For Ta2VSbO10 (Pm), we look for the pressure at which the lattice parameter a comes to 6.06 Å, within 0.01 Å. Each run is a calculation with LDA in VASP 6.6.1. Calculations are available only at the following settings: 0, 5, 10 and 20 GPa.

We start at 0 GPa and obtain 6.10 Å. The value so far is too high. Since pressure usually shortens the lattice parameters, the next setting should lie on the side this indicates, so we try 10 GPa. It gives 6.03 Å. Taking the last two runs and joining them with a straight line, we expect the target at roughly 5.7 GPa. The closest available setting, 5 GPa, gives 6.06 Å. This lies close enough to the target, and we stop here.

All the runs discussed so far appear in the table below, listed in the order they were done.

| pressure (GPa) | a (Å) |
|---|---|
| 0 | 6.10 |
| 10 | 6.03 |
| 5 | 6.06 |